Which of the crystals that contain silicon comes closest to the wanted longitudinal speed of sound

The search concerns 9 crystals that contain silicon. The aim is to find one with a longitudinal speed of sound of 8.60 km/s ± 0.10 km/s, calculating the candidates one at a time with PET-OMat-S in UPET 0.3.1.

For all candidates, the mean atomic mass is known in advance. The values are as follows.

```
candidate              mean atomic mass (u)
Si8GeSn3 (P1)                            54
Si7C (Pm)                                26
ZrWSi2Ge2 (Amm2)                         79
Ni6SiTe2 (I4mm)                          71
SiGe5C6 (P31m)                           39
CoSiGe (half-Heusler)                    53
Si3P4 (P6_3)                             30
Ir3Ru2Si10 (I4/mmm)                      71
Co2NiRuSi8 (P4/mmm)                      42
```

Earlier results for crystals that contain silicon show that those with a higher mean atomic mass mostly have a lower longitudinal speed of sound. This guides the choice. The first candidate is Co2NiRuSi8. Its longitudinal speed of sound comes out as 6.81 km/s. The result falls short of the target. The next candidate should have a lower mean atomic mass, and Si7C, at 26 u, is chosen. It yields 8.62 km/s. This crystal is the one sought, and the search ends.